Which of 13 films with (10-10) faces has a surface energy of 3.80 J/m², within 0.10 J/m²? The surface energy is calculated with PET-MAD-S 1.6 in UPET, one candidate at a time.

For each candidate, the mean nearest-neighbour distance from earlier calculations is as follows.

| candidate | crystal structure | film | mean nearest-neighbour distance (Å) |
|---|---|---|---|
| Al6CuPt2(10-10) | P-3m1 | 10.8 Å | 2.462 |
| NbAl2Ru3(10-10) | P-3m1 | 3.8 Å | 2.518 |
| Al3CoNi2(10-10) | P-3m1 | 3.5 Å | 2.341 |
| TaNbC2(10-10) | R-3m | 4.6 Å | 2.052 |
| InBi(10-10) | NiAs type | 10.8 Å | 3.093 |
| Zr2TiN3(10-10) | P-3m1 | 8.2 Å | 2.100 |
| YRe2(10-10) | P6_3/mmc | 4.7 Å | 2.664 |
| TaNb2C3(10-10) | P-3m1 | 11.0 Å | 2.121 |
| Mg2ZnO3(10-10) | P-3m1 | 5.2 Å | 1.945 |
| PdTe2(10-10) | CdI2 type | 17.7 Å | 2.686 |
| CdPbS2(10-10) | R-3m | 6.9 Å | 2.589 |
| SrMg2(10-10) | P6_3/mmc | 11.1 Å | 3.316 |
| V2WC3(10-10) | P-62c | 8.5 Å | 2.054 |

Among films with (10-10) faces, those with a larger mean nearest-neighbour distance have mostly had a lower surface energy in earlier results, and the choice of candidates follows this. For V2WC3(10-10), the first candidate, the surface energy is 3.63 J/m². Too low. Next is TaNbC2(10-10), whose mean nearest-neighbour distance is smaller at 2.052 Å, giving 3.80 J/m². This crystal meets the target 3.80 J/m² within the tolerance and ends the search after two runs.